Aim: find the biaxial strain in the (111) plane at which PdSe2 (Pa-3) has a mean nearest-neighbour distance of 2.492 Å, within 0.001 Å, using PBE in Quantum ESPRESSO. Calculations can be done at -1.5, -1, -0.5 and 0 % and at no other settings.

A first run at 0 % yields 2.498 Å. Because stretching a crystal usually moves its atoms apart, a value that is too high points to −1 % as the next setting. It gives 2.492 Å. This meets the target of 2.492 Å within tolerance, and no further runs are needed.